Matching a wanted longitudinal speed of sound within a set of crystals that contain zinc

This search looks among 12 crystals that contain zinc for one with a longitudinal speed of sound of 4.12 km/s, within 0.09 km/s. Candidates are calculated one by one with WC in SIESTA.

For each candidate, the known mean atomic mass is shown in the table.

\begin{tabular}{lr}
\hline
candidate & mean atomic mass (u) \\
\hline
ZnCdO2 (Pmc2\_1) & 52 \\
ZnO (zinc blende) & 41 \\
ZnTe (rock salt) & 96 \\
TiZn3 (Cu3Au type) & 61 \\
ZnTe (zinc blende) & 96 \\
MgZn2CdSe4 (P-42m) & 73 \\
Zn3PbTe4 (P-43m) & 114 \\
Zn4TeSe2S (Pmm2) & 72 \\
ZnCdSn2Sb4 (I-4) & 113 \\
VZn3 (Cu3Au type) & 62 \\
MgZn2CdO4 (I-42m) & 41 \\
ZrZnCu2 (Heusler) & 71 \\
\hline
\end{tabular}

Earlier results for crystals that contain zinc show a trend. Those with a higher mean atomic mass mostly have a lower longitudinal speed of sound. We use this to guide the choice.

The search begins with ZnO. Its longitudinal speed of sound is 5.94 km/s.

The value exceeds the target. ZnTe (zinc blende), whose mean atomic mass is higher at 96 u, is calculated next. It gives 3.88 km/s.

The result is below the target. The next choice is MgZn2CdSe4, with a lower mean atomic mass of 73 u. It gives 4.12 km/s.

This crystal is the one we looked for. The search ends here.